Finding the biaxial strain in the (111) plane that gives MnCo2Si (Heusler) a chosen volume per atom

For MnCo2Si (Heusler), the question is at which biaxial strain in the (111) plane the volume per atom reaches 10.988 Å³, within 0.030 Å³. Calculations with PET-OMat-S in UPET answer it one run at a time. The calculations can only be carried out at a fixed set of settings, namely -2, -1, 0, +1 and +2 %.

We begin at -2 %, which gives 10.848 Å³. The value so far is too low. Since stretching a crystal usually gives it more volume, the next setting to try is -1 %, on the side this points to. It gives 11.001 Å³.

With this, the target of 10.988 Å³ is met within the tolerance, and no further runs are needed. Between the calculated points, the exact value of 10.988 Å³ would fall at roughly -1.08 %.